### Crystals of space group P-6m2 screened for density

Which of 11 crystals of space group P-6m2 has a density of 6.3 g/cm³, within 0.1 g/cm³? The density is calculated with LDA in CP2K, one candidate at a time.

The following table gives the known mean atomic mass of every candidate.

```
candidate,mean atomic mass (u)
AlP5N6,22.16
ZnSnTe2,109.82
B4AsN3,20.02
TiMoSe4,76.62
Al4Ag,43.16
Cu2AgSn,88.42
Sc3GaN4,32.58
Ca2IBr3,74.46
BN,12.41
MoSeS,68.99
ZnGa2GeO6,37.34
```

Earlier results show a trend for crystals of space group P-6m2. Those whose mean atomic mass is higher mostly have a higher density, and this guides the selection.

Candidate 1, ZnGa2GeO6, yields 5.9 g/cm³.

Too low. Next is Al4Ag, whose mean atomic mass is higher at 43.16 u. Result: 4.5 g/cm³.

Against expectation, Al4Ag moves the result away from the target. The mean atomic mass is therefore not the only factor, and further candidates follow. To bring the value up, TiMoSe4 is chosen for its higher mean atomic mass of 76.62 u. It yields 6.3 g/cm³.

With this result the crystal in question is found, after three runs.